## Finding the strain along [100] under uniaxial stress at which Al6Sb5As (Pm) reaches a target mean nearest-neighbour distance

The task is to tune the strain along [100] under uniaxial stress for Al6Sb5As (Pm) until its mean nearest-neighbour distance is 2.601 Å, give or take 0.001 Å. Each run is a PET-MAD-S 1.6 calculation in UPET. The setting is limited to a fixed set. It can take -3, -1.5, 0, +1.5 and +3 %, and nothing in between.

We start at 0 %. The result is 2.608 Å. The value so far is too high. Since stretching a crystal usually moves its atoms apart, the next setting is -3 %. It gives 2.593 Å.

A straight line through the last two runs reaches the target at about -1.4 %. The nearest available setting is -1.5 %. It gives 2.601 Å. This is within the tolerance. The search ends after three runs.

The table sums up the runs. The rows follow the order of calculation.

```
strain (%)  mean nearest-neighbour distance (Å)
0                                         2.608
-3                                        2.593
-1.5                                      2.601
```